The question for this entry: which of 13 crystals that contain germanium has a minimum direct gap of 0.902 eV, within 0.100 eV? We calculate the minimum direct gap with r2SCAN in VASP, one candidate at a time.

Before starting, it helps to have the volume per atom of each candidate at hand. These values come from earlier calculations:

```
candidate   structure  volume per atom (Å³)
GeSnO4        P-42_1m                10.701
Mg2GeSnO6        C2/m                 9.988
HfGe3O8          Cmmm                10.122
Ba2MgGe2O7    P-42_1m                16.301
CaCu2GeTe4        I-4                30.772
Si5Ge           P-3m1                20.522
Ge2N2O         Cmc2_1                13.853
WGeO5            I4mm                16.116
SrGaGeH          P3m1                19.216
Zn2Ge2AsP3         C2                20.504
SiGeO4          I-4m2                 9.470
SiGe5            Imm2                22.292
MgGeN2          I-42d                11.722
```

A useful guide for crystals that contain germanium: in earlier results, a larger volume per atom mostly came with a smaller minimum direct gap. We choose candidates with this in mind.

The first candidate is Ba2MgGe2O7. Its minimum direct gap comes out as 4.474 eV. To bring the value down we choose a larger volume per atom: SiGe5 has 22.292 Å³ and gives 0.904 eV. This is close enough to the target of 0.902 eV, and the search ends with this crystal after two runs.